### Matching a target transverse speed of sound within crystals that contain carbon

The task is to find, among 11 crystals that contain carbon, one with a transverse speed of sound of 5.215 km/s ± 0.070 km/s. The candidates are calculated one after another with MACE-MPA-0 in MACE 0.3.16.

Values of volume per atom, known from earlier calculations, are as follows for each candidate.

```
candidate    structure  volume per atom (Å³)
TaSi7C8            R3m                 11.03
TiSiC2             R3m                 11.79
Zr2Ta3C5          R-3m                 11.88
WSiC2             P3m1                 11.44
Ge2Sn2Pb3C3       P3m1                 22.15
Ca2CdC3N6         C2/m                 14.56
Zr2Hf4CN5           Cm                 11.93
Ti3InC           Pm-3m                 15.11
Ta5NbC3             Cm                 13.94
HfTa3C4           C2/m                 11.43
MgSnSeC           Amm2                 20.87
```

For crystals that contain carbon, earlier results suggest that a larger volume per atom usually comes with a lower transverse speed of sound, so the choice follows that trend. For Zr2Ta3C5, chosen first, the result is 4.337 km/s. The value is too low. Moving to a smaller volume per atom, we calculate TaSi7C8, whose volume per atom is 11.03 Å³, and obtain 5.177 km/s. The search ends here after two runs: this crystal meets the target.